The target is a Debye temperature of 183.22 K (within 0.50 K) for RbCl (rock salt). Calculations with PBEsol in VASP locate the required pressure. We considered exclusively the values 0, 0.5, 1 and 2 GPa.

We start at 0 GPa and obtain 174.10 K. With the first run at an extreme setting falling short of the target, the search continues only toward the remaining side. At 1 GPa, the value is 179.81 K.

Linear estimation from the last two points suggests about 1.60 GPa, so 2 GPa is run next, yielding 183.53 K. The result agrees with the target of 183.22 K within the tolerance, and the search is complete.